Dependence of the minimum direct gap of NaMgAs (P4/nmm) on the strain along [001] under uniaxial stress

At what strain along [001] under uniaxial stress does the minimum direct gap of NaMgAs (P4/nmm) come to 1.02 eV, within 0.01 eV? To find out, calculations were run with PBE in VASP 6.6.1. Calculations are available only at the settings -1.5, -0.75, 0, +0.75 and +1.5 %.

The first run, at 0 %, gives 0.96 eV.

A second point is needed, as the value is too low but one run cannot show which way to go. At -1.5 %, the result is 1.02 eV. This meets the target of 1.02 eV within the tolerance, and the search concludes after two runs.